Crystals that contain zinc: screening by band gap

This entry searches 11 crystals that contain zinc for a band gap of 0.29 eV within 0.05 eV. Each candidate is calculated in turn with PBE in CP2K.

Known formation energy of the candidates, from earlier calculations:

| candidate | structure | formation energy (eV/atom) |
|---|---|---|
| MgZnCd6Hg2Te10 | Pm | -0.43 |
| Zn2Hg2SeS3 | P3m1 | -0.46 |
| Zn2Ge2As3P | C2 | -0.19 |
| Zn2Pb | cubic Laves | 0.11 |
| ZnPbSbP | Pmm2 | 0.05 |
| ZnHgSiSe4 | I-4 | -0.45 |
| LiZn2 | P6_3/mmc | -0.17 |
| MgZn2Sn3O6 | P3m1 | -1.25 |
| Zn4Se3S | Pm-3m | -0.41 |
| ZnCd4Te3Se2 | Imm2 | -0.51 |
| MgZnO2 | Pmmn | -1.91 |

The candidates are crystals that contain zinc. Earlier results for crystals that contain zinc indicate that a higher formation energy mostly comes with a smaller band gap, and this guides which candidate is tried.

A first calculation for Zn2Ge2As3P yields 0.17 eV. The next candidate, MgZnCd6Hg2Te10, has a lower formation energy of -0.43 eV/atom and gives 0.27 eV. The search stops here, since this crystal meets the target. Total: two runs.